# Volume per atom of ZrHfSi2 (Pmmn) as a function of pressure

We look for the pressure at which ZrHfSi2 (Pmmn) has a volume per atom of 16.63 Å³, within 0.04 Å³. The runs use PET-OMAD-S in UPET. The set of settings for which results can be obtained is limited to 0, 1.5, 3 and 6 GPa.

A first calculation at 0 GPa returns 17.45 Å³. The value so far is too high. Since pressure lowers the volume per atom, the next run uses 3 GPa. It gives 16.89 Å³. The value moved toward the target but did not reach it. Going further, to 6 GPa, gives 16.64 Å³. The result lies within the tolerance, and the search stops here, after three runs.